Calculations with G0W0@PBE in VASP determine at which biaxial strain in the (111) plane the minimum direct gap of AlAs (zinc blende) reaches 2.749 eV, to within 0.020 eV. Structures come from a prior relaxation with PBEsol. Calculations are available only at -0.8, 0, +0.8 and +1.6 %.

A first calculation at 0 % returns 2.936 eV.

One run cannot show the direction for a value above the target. A run at +0.8 % is added and gives 2.759 eV. The value falls within the tolerance, and no further runs are needed.